We search 10 crystals that contain silver for a density of states near the Fermi level of 0.42 states/eV per atom, allowing a tolerance of 0.03 states/eV per atom. Each candidate is treated individually with CP2K 2026.2 at the PBE+D4 level. Previously calculated values of the mean nearest-neighbour distance are available for all candidates and are reported in the table that follows.

| candidate | mean nearest-neighbour distance (Å) |
|---|---|
| SrAg4SbAs (R3m) | 2.8211 |
| Cs2NaAgF6 (Fm-3m) | 2.3658 |
| AgAu2 (P6_3/mmc) | 2.7201 |
| LiAgCl3 (R3c) | 2.5122 |
| CdAg2 (I4/mmm) | 2.8552 |
| AlAg (C2/m) | 2.7495 |
| Al4Ag (I4/mmm) | 2.8112 |
| AgSe3 (P4/mmm) | 2.6232 |
| Cs2RbAgF6 (Fm-3m) | 2.4238 |
| Cs2KAgF6 (Fm-3m) | 2.4017 |

Within crystals that contain silver, a larger mean nearest-neighbour distance has mostly been found together with a lower density of states near the Fermi level in previous results, and this observation informs which candidate is examined next. The search starts with Cs2RbAgF6, which gives 1.01 states/eV per atom. The result being too high, the search proceeds to AgAu2, whose mean nearest-neighbour distance of 2.7201 Å is larger. It returns 0.25 states/eV per atom. From a straight line through the last two results, a mean nearest-neighbour distance of about 2.6538 Å is expected to meet the target. The remaining candidate nearest to this is AgSe3, at 2.6232 Å, giving 0.43 states/eV per atom. Accordingly, this is the crystal in question, and the search ends here.